Target: a mean nearest-neighbour distance of 1.898 Å for ZnO (zinc blende), within 0.002 Å, to be reached by adjusting the thickness of a film with (110) faces. Runs use PBEsol in GPAW 26.7.0. Runs are possible only at 4.8, 6.5, 8.1 and 9.7 Å.

Run one is at 8.1 Å and gives 1.916 Å. Too high, with no direction known from one run. Second run at 4.8 Å: 1.886 Å.

With the target between the values at 4.8 Å and 8.1 Å, the run at 6.5 Å gives 1.899 Å. This is within the tolerance, so the search ends.